For NiIr (P4/mmm), which thickness of a film with (110) faces gives a density of states near the Fermi level of 1.597 states/eV per atom, to within 0.020 states/eV per atom? Calculations with PBE, run in VASP, will tell us. Calculations are possible at 3.8, 7.5, 11.3 and 15.1 Å, but not at any setting in between.

The first calculation is made at 7.5 Å and gives 1.758 states/eV per atom.

The result is above the target. To find which way to go, we make a second run at 11.3 Å, which gives 1.586 states/eV per atom.

As this falls within the tolerance, we stop the search, having made two runs in total.